Calculations with PET-OMat-S in UPET 0.3.1 are used to identify which of 12 crystals of the WC type has a volume per atom of 23.789 Å³, to within 0.500 Å³. They are done one candidate at a time. The table below lists the candidates together with their mean atomic mass, which is already known.

| candidate | mean atomic mass (u) |
|---|---|
| CoAg | 83.40 |
| LuSc | 109.96 |
| HfGa | 124.11 |
| AlRh | 64.95 |
| TaCu | 122.25 |
| HfSe | 128.73 |
| AlW | 105.41 |
| HfTe | 153.05 |
| CoRh | 80.92 |
| InN | 64.41 |
| LuHf | 176.73 |
| TbTe | 143.26 |

For crystals of the WC type, earlier results indicate that a higher mean atomic mass mostly goes with a larger volume per atom, and the choice of candidates is guided by this.

The calculation for TaCu, the first candidate, yields 15.506 Å³.

This is too low, so a crystal with a higher mean atomic mass is chosen next: LuHf, with a mean atomic mass of 176.73 u. It gives 25.208 Å³.

This is too high, so a crystal with a lower mean atomic mass is chosen next: HfTe, with a mean atomic mass of 153.05 u. It gives 23.623 Å³.

Since this is within the tolerance, this crystal is the one that was looked for.